Search for the biaxial strain in the (0001) plane that brings the volume per atom of WS2 (R3m) to 16.59 Å³, within 0.06 Å³, using PBE+D3(BJ) calculations in GPAW 26.7.0. Calculations are limited to the settings -4.5, -3, -1.5 and 0 %.

First run at -1.5 %: 16.96 Å³.

As the value is too high and stretching a crystal usually gives it more volume, the search moves to -3 %. This gives 16.58 Å³.

This is close enough to 16.59 Å³, so the search ends here, after two runs.